To find a formation energy of -0.41 eV/atom, within 0.10 eV/atom, among 14 crystals of space group I4/mcm, we evaluate the candidates one at a time with SevenNet-0 in SevenNet. For every candidate, the mean atomic mass is available beforehand and appears in the table below.

| candidate | mean atomic mass (u) |
|---|---|
| Ir3Ge | 162 |
| CaSnO3 | 41 |
| MgTiO3 | 24 |
| KTlF4 | 53 |
| AgAu2 | 167 |
| Ta2Be | 124 |
| KBa4Sb3O | 108 |
| SrSnO3 | 51 |
| PbTiO3 | 61 |
| YGaO3 | 41 |
| CsAgF3 | 60 |
| Ta2Si | 130 |
| Cs3ZnBr5 | 96 |
| MgSnO3 | 38 |

Earlier results indicate that, within crystals of space group I4/mcm, the formation energy is mostly higher where the mean atomic mass is higher. This trend guides the selection.

1. The search starts with MgSnO3, whose formation energy comes out at -1.78 eV/atom.
2. The result falls short of the target. We turn to a crystal with a higher mean atomic mass, KBa4Sb3O with 108 u, and obtain -1.34 eV/atom.
3. Too low, so we pick a crystal with a higher mean atomic mass. The choice is Ir3Ge, at 162 u, which gives -0.06 eV/atom.
4. A straight line through the last two results puts the target at a mean atomic mass of about 147 u. Of the candidates left, Ta2Si comes nearest with 130 u, and it gives -0.59 eV/atom.

After four runs, the search ends without a match. The results so far and the guiding rule place the wanted crystal at a mean atomic mass between 130 u and 162 u, yet none of the untried candidates falls in that range. The closest result belongs to Ta2Si, at -0.59 eV/atom.